Picking a crystal by isotopically pure lattice thermal conductivity at 300 K from among crystals of space group P3m1

Which of these 11 crystals of space group P3m1 has an isotopically pure lattice thermal conductivity at 300 K of 44 W/(m K)? We accept anything within 1 W/(m K) and check candidates one by one with PET-OMAD-S calculations in UPET. We start from what earlier calculations tell us about the Debye temperature of each candidate:

| candidate | elastic Debye temperature (K) |
|---|---|
| ZnCdO2 | 288.0 |
| AlIn3Sb4 | 203.8 |
| Cd2HgSe3 | 162.9 |
| InAlSb2 | 219.7 |
| Cd6Te3Se2S | 169.0 |
| Zn2Cd2TeS3 | 222.4 |
| Zn3CdSe2S2 | 266.8 |
| Si7Ge5 | 423.4 |
| AlIn3P4 | 314.8 |
| GaB2Sb3 | 307.6 |
| ScGaInN3 | 553.0 |

We can use a trend from earlier results: among crystals of space group P3m1, the Debye temperature and the isotopically pure lattice thermal conductivity at 300 K mostly rise together. So when the isotopically pure lattice thermal conductivity at 300 K should be higher, we pick a candidate whose Debye temperature is higher.

1. Our first choice is AlIn3P4, and we get 30 W/(m K).
2. This is below the target. The next crystal is Si7Ge5, whose Debye temperature of 423.4 K is higher. It gives 44 W/(m K).

That matches the target of 44 W/(m K), and we can stop after two runs.